At which share of Si replaced by Al does the distance to the site's neighbours of Si5Sn (Imm2) reach 2.4482 Å, within 0.0030 Å? To answer this, we ran r2SCAN calculations in VASP. The available runs cover 0, 4, 10 and 20 %, and nothing in between or beyond.

The first run, at 0 %, gives 2.3694 Å. At the end of the range, the first run gave a value that is too low. That leaves settings on one side only. Next is 10 %, which gives 2.4491 Å. This lands within the tolerance around the target of 2.4482 Å, so no further runs are needed.